At which strain along [0001] under uniaxial stress does the band gap of ZnCdSeS (P3m1) reach 0.610 eV, within 0.007 eV? Calculations with WC in FLEUR answer this. All crystal structures had first been relaxed with PBEsol, and the calculations start from these. Runs are possible at -2.4, -1.6, -0.8 and 0 % and at no other setting.

The first run, at 0 %, gives 0.548 eV. Next comes −0.8 %, which gives 0.589 eV. It is chosen because the first run, made at the extreme setting, gave a value that was too low, so only settings on the opposite side are left to try. The result improved without reaching the target. Continuing in the same direction to −1.6 % yields 0.626 eV. Since −1.6 % and −0.8 % are neighbouring settings whose results enclose the target of 0.610 eV, and neither result falls within the tolerance, no available setting meets the target. We report −1.6 %, which comes closest with 0.626 eV. A straight line between the two results puts the target at about −1.25 %.

To close, the runs are gathered in one table, kept in the order in which they were made.

| strain (%) | band gap (eV) |
|---|---|
| 0 | 0.548 |
| −0.8 | 0.589 |
| −1.6 | 0.626 |